Matching a wanted elastic constant C12 within crystals that contain iodine

One candidate at a time, PET-OMat-S+D3(BJ) calculations in UPET 0.3.1 give the elastic constant C12 of 10 crystals that contain iodine, until one reaches 34.04 GPa within 1.00 GPa.

The candidates and their mean nearest-neighbour distances, as found in earlier calculations, are these:

| candidate | mean nearest-neighbour distance (Å) |
|---|---|
| ZnPbI4 (P3m1) | 3.04 |
| Ba2PI (R-3m) | 3.31 |
| Mg2AsI (R3m) | 2.60 |
| Be2BiI (P3m1) | 2.47 |
| Ca2SbI (P3m1) | 3.07 |
| ZrZnI6 (R3) | 2.84 |
| CsRbCa2I6 (P4/mmm) | 3.30 |
| MgSn2I3Br3 (P-31m) | 2.86 |
| SnI4 (P-43m) | 2.70 |
| Cd2AsI (R3m) | 2.68 |

The choice of candidate follows a pattern seen earlier for crystals that contain iodine. Where the mean nearest-neighbour distance is larger, the elastic constant C12 is mostly lower. We begin with CsRbCa2I6. Its elastic constant C12 comes out as 6.51 GPa. The result is below the target. We turn to SnI4, whose mean nearest-neighbour distance is smaller at 2.70 Å, and obtain 2.46 GPa. Contrary to the expectation from its mean nearest-neighbour distance, SnI4 is further from the target. We continue with this in mind. To raise the result, we choose Be2BiI, whose mean nearest-neighbour distance of 2.47 Å is smaller. The calculation gives 43.85 GPa. Based on a straight line through the last two values, the target lies at a mean nearest-neighbour distance of approximately 2.52 Å. The closest candidate not yet calculated is Mg2AsI, at 2.60 Å, and its result is 33.27 GPa. That settles the search: this crystal is the one wanted.